Choosing the biaxial strain in the (0001) plane to tune the in-plane stress of GeSnSeS (R3m)

Using GPAW and PBEsol, we sought the biaxial strain in the (0001) plane at which the in-plane stress of GeSnSeS (R3m) comes to 0.77 GPa, with a tolerance of 0.20 GPa. We can run at -2, -1, +1 and +2 % and at no other setting.

First result: -1.88 GPa, at -2 %. With the value too low and given that more stretching needs more tensile stress, the search continues at -1 %: -0.95 GPa. A straight line through the last two runs reaches the target near +0.8 %. The nearest available setting, +1 %, gives 0.88 GPa. The result is within tolerance, which ends the search after three runs.